**Screening crystals that contain zirconium for a target minimum direct gap**

The search covers 9 crystals that contain zirconium. The target is a minimum direct gap of 4.113 eV with a tolerance of 0.100 eV, and each candidate is calculated singly with PBEsol in VASP 6.6.1. The table below lists the mean nearest-neighbour distance for each candidate. These values come from earlier calculations.

| candidate | mean nearest-neighbour distance (Å) |
|---|---|
| ZrHfGe2O8 (I-4) | 1.8381 |
| Zr2HfSnS8 (I-4) | 2.4802 |
| Sr3Zr2SnO9 (P4/mmm) | 2.2154 |
| ZrSn3O6 (P4/mmm) | 2.2029 |
| Zr3TiSe8 (I-42m) | 2.5611 |
| Zr2Si3C5 (R3m) | 1.9655 |
| Y2ZrO5 (Pnma) | 2.1141 |
| BaZrAl2O6 (Imm2) | 1.9922 |
| PbZrO3 (Pnma) | 2.1859 |

For crystals that contain zirconium, the minimum direct gap has mostly decreased as the mean nearest-neighbour distance increased in earlier results. The choice of the next candidate follows this pattern.

The first candidate is Y2ZrO5. Its minimum direct gap comes out as 3.922 eV. Since the result is too low, a candidate with a smaller mean nearest-neighbour distance is chosen. BaZrAl2O6 has a mean nearest-neighbour distance of 1.9922 Å and gives 3.257 eV. Contrary to the expected trend, BaZrAl2O6 takes the value further from the target. This shows that the mean nearest-neighbour distance is not the only factor. The search continues. Since the result is too low, a candidate with a smaller mean nearest-neighbour distance is chosen. ZrHfGe2O8 has a mean nearest-neighbour distance of 1.8381 Å and gives 4.142 eV. With this result the sought crystal is found. The search is complete.